### Screening of crystals that contain sodium for band gap

The aim is to find, among 11 crystals that contain sodium, one with a band gap of 1.14 eV to within 0.10 eV. Candidates are calculated one after another using PBEsol in ABINIT 10.8.3. For each candidate, the volume per atom is known from earlier calculations and is given here.

\begin{tabular}{lrr}
\hline
candidate & structure & volume per atom (Å³) \\
\hline
NaS & P6\_3/mmc & 21.69 \\
NaTaO3 & Cmcm & 11.74 \\
NaSrHfBiO6 & F-43m & 13.88 \\
Rb2NaAlF6 & Fm-3m & 14.39 \\
NaTi2BiO6 & R3 & 11.59 \\
NaSi & rock salt & 24.22 \\
Na3Lu2YS6 & C2/m & 21.44 \\
RbNaLi2O2 & Pmn2\_1 & 15.70 \\
NaBi & P4/mmm & 27.95 \\
Na2HgI4 & I-4 & 41.84 \\
NaTaO3 & Pnma & 11.69 \\
\hline
\end{tabular}

Among crystals that contain sodium, a larger volume per atom has mostly gone with a smaller band gap in earlier results. The choice of candidate follows this. For the first candidate, NaTi2BiO6, the band gap comes out as 2.75 eV. Too high a result leads to Na3Lu2YS6, a candidate with a larger volume per atom (21.44 Å³). The calculation gives 2.10 eV. This is too high, so a crystal with a larger volume per atom comes next: NaBi, whose volume per atom is 27.95 Å³. It gives 0.00 eV. A linear estimate puts the target at a volume per atom of about 24.42 Å³. Of the remaining crystals, NaSi is nearest, at 24.22 Å³, and it yields 0.00 eV. The value is below the target. Moving to a smaller volume per atom, the search turns to NaS (21.69 Å³), which gives 1.17 eV. This crystal is therefore the one sought, and the search ends.